To identify a crystal with a density of 4.482 g/cm³ (tolerance 0.100 g/cm³) among 11 crystals that contain chromium, candidates were calculated sequentially with PBE in GPAW 26.7.0. The mean atomic mass of each candidate is already known and is listed below.

| candidate | structure | mean atomic mass (u) |
|---|---|---|
| CrFeB8 | P2/m | 19 |
| CrCuSe2 | R-3m | 68 |
| Mn3CrO6 | R3 | 31 |
| CrMoB4 | P-6m2 | 32 |
| MgCr4Te8 | R-3m | 96 |
| CrAuS2 | R3m | 78 |
| CrB4 | Pnnm | 19 |
| Cr2FeRuN | P4/mmm | 55 |
| K3CrF7 | P4/mbm | 27 |
| CrNiTe2 | R3m | 91 |
| NbCrC2 | R-3m | 42 |

For crystals that contain chromium, earlier results indicate that a higher mean atomic mass mostly goes with a higher density. The next candidate is chosen on this basis.

The search starts with CrCuSe2, which gives 6.355 g/cm³.

Above target. Next is CrMoB4, with a lower mean atomic mass (32 u). Result: 6.206 g/cm³.

Too high. Moving to a lower mean atomic mass, the next run is CrFeB8 (mean atomic mass 19 u), with a result of 4.418 g/cm³.

With this result the target of 4.482 g/cm³ is met. This is the crystal sought.